The aim was to find which of 10 crystals of space group Pm had a mean nearest-neighbour distance of 2.4725 Å, within 0.0200 Å. The mean nearest-neighbour distance was calculated with PBEsol in the unnamed code, one candidate at a time.

Each candidate was listed with its mean atomic mass, which was known beforehand.

| candidate | mean atomic mass (u) |
|---|---|
| Ga2In2As3N | 76.0 |
| PdPt3Ge4 | 122.8 |
| Ta3PtSi4 | 106.3 |
| In2Ni4CuAg | 79.5 |
| PdPt3TeSe3 | 132.0 |
| CdCo3O4 | 44.2 |
| GdY3Ti4O12 | 40.4 |
| Ni3IrSiGe3 | 76.8 |
| Nb3Ni3Si2GeSn | 70.2 |
| V3Mn3Pb2 | 91.5 |

In earlier results for crystals of space group Pm, those with a higher mean atomic mass had mostly shown a larger mean nearest-neighbour distance. The candidates were selected on this basis.

First, GdY3Ti4O12 was calculated, giving 2.0563 Å.

This was too low, so a crystal with a higher mean atomic mass came next: Ta3PtSi4, with 106.3 u. It gave 2.4708 Å.

The target was met by Ta3PtSi4, at 2.4708 Å, after two runs.